The aim is to find the biaxial strain in the (0001) plane at which the Fermi velocity of Ba2N (R-3m) reaches 2.894 ×10⁵ m/s, within 0.005 ×10⁵ m/s. This is determined by a series of PBE calculations in FLEUR. The calculations were performed on structures that had been relaxed with r2SCAN beforehand. Within this study, a crystal can be evaluated at -2.4, -1.2, 0, +1.2 and +2.4 % only.

The first run, at 0 %, gives 2.804 ×10⁵ m/s. As the result falls short of the target and its dependence on the setting is not yet known, a second point is taken at −2.4 %, which gives 2.785 ×10⁵ m/s. The last step moved away from the target. The next run is therefore made on the other side, at +2.4 %, and gives 2.891 ×10⁵ m/s. The result lies within the tolerance, so the search is concluded.